Sought is the biaxial strain in the (001) plane at which AlP (zinc blende) has a minimum optical phonon frequency of 437.2 cm⁻¹ (within 0.5 cm⁻¹). Calculations with PBEsol in GPAW are used for this. Only the settings -1, -0.5, +0.5 and +1 % can be used for the runs.

A first run at +0.5 % gives 431.4 cm⁻¹. The result is too low, and the direction cannot be told from a single run. At +1 %, 427.9 cm⁻¹ is then found. From a straight line through the last two results, the target is expected near -0.33 %. The run is made at -0.5 % and gives 436.9 cm⁻¹. With this, the target of 437.2 cm⁻¹ is met within the tolerance, and the search is ended.